The goal is a volume per atom of 19.77 Å³ for Si (P6_3/mmc), within 0.04 Å³. We look for the biaxial strain in the (0001) plane that gives it. The runs use MACE-MPA-0 in MACE. The catch is that runs exist for -2.25, -1.5, -0.75 and 0 % and for nothing in between.

First try: -1.5 %. That gives 20.05 Å³. The value came out too high. What we know is that stretching a crystal usually gives it more volume. So -2.25 % is the sensible next step. It gives 19.80 Å³. That is close enough to the target. The search took two runs.